### Te (P3_121): the shear strain between [0001] and [1-100] required for a prescribed band gap

The aim was to find the shear strain between [0001] and [1-100] that brings the band gap of Te (P3_121) to 0.819 eV, within a tolerance of 0.010 eV, on the basis of HSE06 calculations carried out in the unnamed plane-wave code. Runs can be carried out only at 0, +1.5, +3 and +4.5 %, with no intermediate settings.

Starting at +3 %, we obtain 0.895 eV. Being too high, this value called for a second run to establish the direction, and at +4.5 % we find 0.813 eV. The result lies close enough to 0.819 eV to fall within the tolerance, and no further runs are needed.